The objective was a mean nearest-neighbour distance of 1.935 Å (tolerance 0.001 Å) for Li2TaNbO6 (R3), adjusted through the strain along [11-20] under uniaxial stress. Runs were done in UPET 0.3.1 with PET-OMat-S+D3(BJ). Only the settings -2.4, -1.2, 0, +1.2 and +2.4 % were available for runs.

The search started at +1.2 %, which gave 1.937 Å. The last result was too high. The next setting, -1.2 %, was chosen on the side indicated by the fact that stretching a crystal usually moves its atoms apart. It gave 1.928 Å. Since the results at -1.2 % and +1.2 % bracketed the target, the next run was at 0 %, between them. This gave 1.935 Å. This was within the tolerance, and the search ended after three runs.